Solving for thickness of a film with (001) faces: the electron affinity of AlN (rock salt)

For AlN (rock salt), we search for the thickness of a film with (001) faces at which the electron affinity equals 1.131 eV within 0.008 eV. All runs use r2SCAN+rVV10 in VASP 6.6.1. Runs are possible at 6.1, 10.1, 14.2 and 18.2 Å, and at no other setting.

We start at 18.2 Å and obtain 1.112 eV.

The run at the extreme setting returns a value below the target. This leaves settings on one side only, and the next candidate there is 14.2 Å. It yields 1.132 eV.

The result meets the target 1.131 eV within the tolerance, and we stop here after two runs.